Target: a band gap of 2.3 eV, within 0.1 eV. The candidates are 9 crystals of four elements. We run r2SCAN+D3(BJ) calculations in the unnamed plane-wave code, one crystal after another. Structure relaxation was done separately, with PBEsol.

We list the mean atomic mass of each candidate, which is already known.

| candidate | structure | mean atomic mass (u) |
|---|---|---|
| MgZnSn2O6 | R3 | 42.31 |
| TaRuCN | P3m1 | 77.01 |
| Al4Ga4Sb3As5 | Pm | 70.42 |
| Be7HgTe2Se6 | Amm2 | 62.04 |
| AlIn2Sb2As | Imm2 | 95.84 |
| RbCuAgBr4 | P4_2/mmc | 82.36 |
| YScAl2O6 | P2_1/c | 28.38 |
| Na4Sb4Se7S | R3m | 72.74 |
| Ta2NbWMo2 | Cmm2 | 138.42 |

Earlier results for crystals of four elements show a trend. Those with a higher mean atomic mass mostly have a smaller band gap. We use this to guide the choice.

1. For YScAl2O6, the first candidate, we get 4.0 eV.
2. Too high. We move to a higher mean atomic mass and try Al4Ga4Sb3As5 (70.42 u). The result is 0.5 eV.
3. A linear estimate from the last two points suggests a mean atomic mass near 48.80 u. The closest remaining crystal is MgZnSn2O6, at 42.31 u. The result is 2.6 eV.
4. Above target. The next choice is Be7HgTe2Se6, with a higher mean atomic mass of 62.04 u. Its result is 2.3 eV.

This is the crystal the search was after. It took four runs to find it.